Which pressure gives MoSi2 (I4/mmm) a c-axis phonon-limited resistivity at 300 K of 10.95 μΩ cm? A deviation of up to 0.10 μΩ cm is accepted. The c-axis phonon-limited resistivity at 300 K is calculated with PBEsol in the unnamed code. Runs are possible only at 0, 3, 6 and 12 GPa.

A first calculation at 12 GPa gives 9.51 μΩ cm. The result is too low, and the first run sat at the edge of the range. So only one direction is left. Running 3 GPa gives 10.94 μΩ cm. Close enough to the target of 10.95 μΩ cm. The search ends after two runs.